Here we search among 11 films that contain zinc for a crystal with an electron affinity of 3.944 eV, give or take 0.080 eV. Each candidate is calculated separately with LDA in GPAW. The geometry of each crystal was taken from a previous relaxation, which used r2SCAN as its method.

Earlier calculations have already provided the band gap for every candidate, as shown in the table below.

| candidate | crystal structure | film | band gap (eV) |
|---|---|---|---|
| Mg5ZnO6(010) | Cmmm | 19.0 Å | 2.4 |
| ZnS(110) | zinc blende | 3.9 Å | 3.0 |
| ZnHgSeS(11-20) | R3m | 8.1 Å | 1.1 |
| ZnO(110) | zinc blende | 9.7 Å | 1.1 |
| ZnSe(10-10) | P6_3mc | 3.4 Å | 2.1 |
| Zn2AgBO4(100) | I-42m | 11.8 Å | 0.6 |
| CaZn2P2(10-11) | P-3m1 | 6.1 Å | 0.9 |
| ZnSn2O3(100) | C2/m | 8.9 Å | 1.9 |
| Zn2BeS3(11-20) | P3m1 | 3.7 Å | 3.3 |
| MgZnTe2(11-20) | R3m | 8.8 Å | 2.0 |
| MgZnO2(11-20) | P-6m2 | 7.0 Å | 1.3 |

Earlier work on films that contain zinc shows a trend that helps here, since a larger band gap tends to come with a smaller electron affinity. Following this trend, we can pick the next candidate more sensibly.

The first candidate is Zn2BeS3(11-20), and the calculation gives an electron affinity of 3.320 eV. The result is too low. Following our rule, we turn to ZnS(110), which has a smaller band gap of 3.0 eV, and obtain 3.379 eV. Since the result is too low, the next candidate should have a smaller band gap. Mg5ZnO6(010), at 2.4 eV, gives 2.211 eV. With Mg5ZnO6(010), the value went the wrong way, so the band gap cannot be the only thing that counts. The search goes on. To bring the value up toward the target, we pick a crystal with a smaller band gap, namely ZnHgSeS(11-20) with 1.1 eV. It yields 4.762 eV. A linear estimate from the last two results gives a band gap of about 1.5 eV. The closest remaining candidate is MgZnO2(11-20), at 1.3 eV. The result is 3.884 eV. So this is the crystal we were looking for, with a result close enough to 3.944 eV. The search took five runs.